### Selecting from crystals of three elements a crystal with a required maximum zone-centre phonon frequency without LO shift

Out of 10 crystals of three elements, I looked for one with a maximum zone-centre phonon frequency without LO shift of 323 cm⁻¹, within 10 cm⁻¹. Each candidate was calculated in turn using PBE in VASP.

The following table shows the bulk modulus of each candidate, which was obtained in earlier calculations.

| candidate | bulk modulus (GPa) |
|---|---|
| K8SeS3 (Pm-3m) | 17.70 |
| In4As3P (R3m) | 50.71 |
| Cd2SeS (P-4m2) | 49.42 |
| Na3Ag2Cl5 (C2/m) | 30.22 |
| Al5As4P (R3m) | 70.15 |
| MgZnO2 (R-3m) | 158.39 |
| TaAlRu2 (Heusler) | 242.73 |
| Si6SnC (R3m) | 91.91 |
| ZrGeO4 (P4/nbm) | 214.79 |
| Ag4Br3Cl (Pm-3m) | 39.69 |

The choice of candidates was guided by earlier results for crystals of three elements, in which a higher bulk modulus is mostly accompanied by a higher maximum zone-centre phonon frequency without LO shift. First, MgZnO2 was calculated, and the result is 522 cm⁻¹. As this is too high, a crystal with a lower bulk modulus was needed, and Al5As4P, at 70.15 GPa, gives 427 cm⁻¹. The value is above the target, so the next candidate has a lower bulk modulus. This is Na3Ag2Cl5 (30.22 GPa), which gives 196 cm⁻¹. The last two results give a linear estimate of about 52.17 GPa for the bulk modulus. Among those left, In4As3P comes nearest at 50.71 GPa, and its result is 295 cm⁻¹. The search therefore ended without a match. On the basis of the results so far and the rule guiding the search, the crystal being sought should have a bulk modulus between 50.71 GPa and 70.15 GPa, yet none of the untried candidates falls within that range. The closest result was that of In4As3P, at 295 cm⁻¹.